## Crystals that contain cadmium: selecting by formation energy

Search among 8 crystals that contain cadmium for a formation energy of −0.331 eV/atom, within 0.020 eV/atom. Each formation energy is calculated separately, with PBEsol in CP2K 2026.2.

Earlier calculations give the mean nearest-neighbour distance of each candidate:

```
candidate          mean nearest-neighbour distance (Å)
CdPbSe2 (P3m1)                                   2.729
CdPbS2 (P3m1)                                    2.615
CdZnS2 (P3m1)                                    2.384
Ba2SrCdSiGe4 (Cm)                                2.846
CdGeP2 (R3m)                                     2.386
Ba3CdSiGe4 (Cm)                                  2.856
CdSb2O6 (P-31m)                                  2.082
CdPbTe2 (P3m1)                                   2.901
```

Earlier data on crystals that contain cadmium help here. Those with a larger mean nearest-neighbour distance tend to have a higher formation energy. So the mean nearest-neighbour distance points to the next candidate. Start with Ba3CdSiGe4. Result: −0.461 eV/atom. The last result is too low. So a crystal with a larger mean nearest-neighbour distance is next: CdPbTe2, with 2.901 Å. It gives −0.333 eV/atom. That is close enough to −0.331 eV/atom. This crystal is the answer.